## Determination of the pressure at which ZnCdH2F2 (Cmmm) attains a specified volume per atom

The task is to find the pressure at which ZnCdH2F2 (Cmmm) has a volume per atom of 11.516 Å³, to within 0.080 Å³. The answer is sought through PBEsol calculations in GPAW 26.7.0. The available runs are limited to the settings 0, 5, 10 and 15 GPa.

The search begins at 5 GPa, which gives 10.811 Å³.

It is known that pressure lowers the volume per atom. With the current value too low, the appropriate next setting is therefore 0 GPa, giving 11.505 Å³.

The result meets the target within the tolerance, and the search stops here, after two runs.